Target lattice parameter c of Mn3As2 (C2/m): scan over share of Mn replaced by Hf

The task was to find the share of Mn replaced by Hf at which the lattice parameter c of Mn3As2 (C2/m) reached 9.607 Å, within 0.040 Å. This was answered with calculations using SevenNet-l3i5 in SevenNet. Runs were limited to 0, 66.7, 83.3 and 100 %, and the answer was sought among these settings only.

At 66.7 %, the first calculation gave 9.509 Å.

This came out too low, but one run alone did not show the direction, so a second run followed at 83.3 %, giving 9.621 Å.

This was within the tolerance, and the search ended there.

An interpolation between the runs gave about 81.2 % as the setting for exactly 9.607 Å.